Looking for a work function of 4.05 eV within 0.02 eV among 9 films with (100) faces, calculating one candidate at a time with PBE in GPAW 26.7.0.

From earlier calculations we already know the mean nearest-neighbour distance for every candidate. Here they are:

| candidate | crystal structure | film | mean nearest-neighbour distance (Å) |
|---|---|---|---|
| NbReSi4(100) | C2/m | 11.9 Å | 2.53 |
| BaCa2Si3(100) | – | 8 Å, Ca at the surface | 2.83 |
| SrAl4(100) | I4/mmm | 4.5 Å | 2.83 |
| CaBe2Ge2(100) | P4/nmm | 6.1 Å | 2.49 |
| Ta2W5Mo3(100) | – | 8 Å, Ta at the surface | 2.67 |
| NiRuSiGe(100) | P2_1 | 14.0 Å | 2.41 |
| ZnCu2(100) | C2/m | 11.8 Å | 2.55 |
| TiGa3(100) | I4/mmm | 3.8 Å | 2.64 |
| Zn3Ge(100) | I4/mmm | 4.0 Å | 2.77 |

For films with (100) faces, past results show mean nearest-neighbour distance and work function mostly moving in opposite directions: a larger mean nearest-neighbour distance, a smaller work function. That steers the search.

We started with NiRuSiGe(100). Its work function comes out at 4.27 eV. The last result is above the target, so the search moves to a larger mean nearest-neighbour distance. CaBe2Ge2(100), with 2.49 Å, gives 4.15 eV. Linear estimate: a mean nearest-neighbour distance of about 2.56 Å. The nearest remaining candidate is ZnCu2(100) at 2.55 Å, which gives 4.27 eV. The result for ZnCu2(100) goes against the guide, so there is more at play than mean nearest-neighbour distance. We keep going. Since the value exceeds the target, the next candidate is TiGa3(100), whose mean nearest-neighbour distance is larger at 2.64 Å. Its result is 4.06 eV. This is the crystal we were looking for, found after four runs.